Finding the pressure that gives ZnSnO2 (Pm) the wanted mean nearest-neighbour distance

We look for the pressure at which ZnSnO2 (Pm) has a mean nearest-neighbour distance of 2.0409 Å, within 0.0020 Å, and run r2SCAN calculations in GPAW 26.7.0 to find it. We pick the answer from 0, 4, 8 and 16 GPa, because those are the only settings we can run.

The first run, at 0 GPa, gives 2.0510 Å. The current value is too high. Physics tells us that pressure usually brings the atoms closer together. On that basis we pick 4 GPa next and get 2.0446 Å. From the last two runs, a linear estimate gives about 6.3 GPa. The nearest setting we can use is 8 GPa, and it gives 2.0354 Å. Between 4 GPa and 8 GPa there is no further setting to try, and neither result falls within the tolerance of the target. The best we have is 4 GPa, which gives 2.0446 Å. Interpolating linearly, 2.0409 Å would lie at about 5.6 GPa.